Aim of these runs: find the biaxial strain in the (0001) plane at which the volume per atom of MgZnNF (P-6m2) comes to 11.73 Å³ within 0.03 Å³. Method: PBEsol, program: SIESTA. The settings available to me are -3, -2, -1 and 0 %, and no others.

The first setting I try is 0 %. Result: 11.92 Å³. The last result is too high, and stretching a crystal usually gives it more volume. I therefore chose -1 % as the next setting. Result: 11.74 Å³. Close enough to 11.73 Å³. I stop the search after two runs.